How we picked a crystal by its volume per atom from crystals that contain chlorine

The search ran over 11 crystals that contain chlorine, looking for a volume per atom of 44.88 Å³ within 1.00 Å³. Candidates were calculated one after another with CHGNet 0.3.0 in the chgnet package. This was the mean atomic mass we already knew for each candidate:

```
candidate	mean atomic mass (u)
TiCl2 (fluorite)	39.6
CuCl (wurtzite)	49.5
Cs2LiLaCl6 (P4/mmm)	62.4
Ca2Fe2BrClO4 (Cm)	37.1
Cd3Br2Cl2F2 (Fmmm)	67.3
CsCl (rock salt)	84.2
TlCl (zinc blende)	119.9
Na4AgCl5 (Immm)	37.7
Cu3TeS3Cl (R3m)	56.2
Cs2LiLaCl6 (Fm-3m)	62.4
LiCl (rock salt)	21.2
```

For crystals that contain chlorine, earlier results suggested that when the mean atomic mass was higher, the volume per atom was mostly larger too. That steered the choice. First up was Cs2LiLaCl6 (P4/mmm). Its volume per atom was 32.77 Å³. That was too low, so the next crystal had a higher mean atomic mass. It was CsCl, with 84.2 u, and it gave 45.11 Å³. That result met the target, and we were done after two runs.